Finding the biaxial strain in the (100) plane that sets the strain normal to the plane of Ca4HfN4 (P-1)

Which biaxial strain in the (100) plane brings the strain normal to the plane of Ca4HfN4 (P-1) to 0.98 % within 0.20 %? Runs with r2SCAN in VASP 6.6.1 answer this. The available settings are -2, -1, +1 and +2 %. No other settings can be run.

At +1 %, the first run gives −0.82 %.

So far the result is too low. We know that a crystal that is stretched in a plane usually gets thinner across it. This points to −2 %, which gives 1.82 %.

A straight line through the last two runs reaches the target near −1.0 %. The closest available setting is −1 %, which gives 0.89 %.

This lies within the tolerance of the target. The search took three runs.